Targeting a given density within crystals of space group P6_3/mmc

Among 9 crystals of space group P6_3/mmc, a crystal with a density of 4.93 g/cm³, within 0.20 g/cm³, was sought. The density was calculated for one candidate at a time with RPBE in GPAW.

Each candidate is listed below with its mean atomic mass, which was available before the search.

```
candidate  mean atomic mass (u)
SrAuAs                    119.8
Ge                         72.6
Li3Sb                      35.6
C                          12.0
TaGe                      126.8
NbC                        52.5
TiGe                       60.2
Li3P                       12.9
MnNiGe                     62.1
```

Within crystals of space group P6_3/mmc, earlier results link a higher mean atomic mass to a higher density in most cases. The candidates were chosen on this basis. For Li3P, the first candidate, the calculated density is 1.41 g/cm³. Too low. Moving to a higher mean atomic mass, the next candidate is Ge (72.6 u), which yields 4.90 g/cm³. With this result within the tolerance, the search is complete. It required two runs.